# Finding the biaxial strain in the (001) plane that gives Ge6Te5S (P1) its wanted band gap

This search asks at which biaxial strain in the (001) plane Ge6Te5S (P1) reaches a band gap of 0.80 eV, within 0.01 eV. GPAW with HSE06@PBE supplies the values. PBEsol provides the relaxed crystal structures that these calculations start from. The available runs use 0, +0.5, +1 and +1.5 %, and nothing lies in between.

The search begins at +0.5 %, which gives 0.77 eV. The result lies below the target, and one run leaves the direction open. We therefore calculate at +1 % and find 0.72 eV. The last two runs, joined by a straight line, point to about +0.20 %. At 0 %, the nearest available setting, we find 0.79 eV. That is close enough to the target of 0.80 eV, and the search ends here.